**Finding the strain along [001] under uniaxial stress that gives Al2CoIr (P4/mmm) the wanted mean nearest-neighbour distance**

Which strain along [001] under uniaxial stress gives Al2CoIr (P4/mmm) a mean nearest-neighbour distance of 2.5097 Å, within 0.0005 Å? Calculations with PBEsol in GPAW settle this. We pick the answer from 0, +1.2, +2.4 and +3.6 %, because those are the only settings we can run.

We start at 0 % and get 2.5024 Å. The current value is too low. Physics tells us that stretching a crystal usually moves its atoms apart. On that basis we pick +1.2 % next and get 2.5060 Å.

A straight line through the last two points meets the target at roughly +2.4 %. At +2.4 %, the nearest setting, we get 2.5095 Å. This meets the target of 2.5097 Å within the tolerance, which ends the search after three runs.